Finding the biaxial strain in the (100) plane that gives SnSiO4 (Cmmm) a chosen in-plane stress

This section asks what biaxial strain in the (100) plane brings the in-plane stress of SnSiO4 (Cmmm) to 6.95 GPa. A tolerance of 0.80 GPa applies, and the calculations use PBE in SIESTA. The accessible settings are limited to -1.6, -0.8, +0.8 and +1.6 %.

A first run at +0.8 % gives 3.47 GPa.
The value so far is too low. It is known that more stretching needs more tensile stress. The next run therefore uses +1.6 %, which gives 6.99 GPa.
With this value the target is reached within the tolerance. The search is complete.